The aim is to find, among 9 films that contain strontium, one with an electron affinity of 2.572 eV, to within 0.080 eV. Candidates are calculated one after another with HSE06@PBE, using GPAW. All structures used here come from an earlier relaxation with r2SCAN. Here are the band gaps of all candidates, taken from earlier calculations.

| candidate | crystal structure | film | band gap (eV) |
|---|---|---|---|
| SrSnTe2(001) | – | 13 Å, Sn at the surface | 1.083 |
| SrCaTe2(110) | P4/mmm | 16.2 Å | 2.622 |
| SrTe(001) | – | 13 Å, Sr at the surface | 2.680 |
| SrCl2(100) | Pnnm | 16.5 Å | 6.345 |
| SrGaSiH(11-20) | P3m1 | 6.3 Å | 0.414 |
| SrSO3(010) | P2_1/m | 5.3 Å | 5.445 |
| SrMgSe2(110) | P4/mmm | 8.9 Å | 1.804 |
| SrWO4(001) | I4_1/a | 11.8 Å | 6.187 |
| SrZrO3(001) | Pnma | 8.6 Å | 5.236 |

The choice is guided by a trend seen earlier for films that contain strontium. Those with a larger band gap mostly show a smaller electron affinity.

The first candidate is SrGaSiH(11-20), with an electron affinity of 3.720 eV. That is above the target, so the next candidate has a larger band gap: SrTe(001), at 2.680 eV. It gives 2.320 eV. A straight line through the last two results puts the target at a band gap of about 2.272 eV. Of the crystals left, SrCaTe2(110) comes nearest, at 2.622 eV, and gives 2.366 eV. The value falls short, so the next choice is SrMgSe2(110), with a smaller band gap of 1.804 eV. It comes out at 3.294 eV. Summary after four runs: the wanted crystal should have a band gap somewhere between 1.804 eV and 2.622 eV, going by the results and the rule behind the search. The untried candidates all lie outside this range, so the search ends here. The closest value obtained was 2.366 eV, for SrCaTe2(110).